Setting the mean nearest-neighbour distance of GePb2C (R3m) through the strain along [0001] under uniaxial stress

The mean nearest-neighbour distance of GePb2C (R3m) is to be brought to 2.4445 Å, within 0.0005 Å. The required strain along [0001] under uniaxial stress is found by runs with PBEsol, done in CP2K. Runs are possible only at -0.75, 0, +0.75 and +1.5 %.

The first run is made at 0 %. It gives 2.4410 Å. +0.75 % is chosen next. The reason is that the current value is too low and stretching a crystal usually moves its atoms apart. The run at +0.75 % gives 2.4443 Å. This lies within the tolerance of the target. The search is finished after two runs.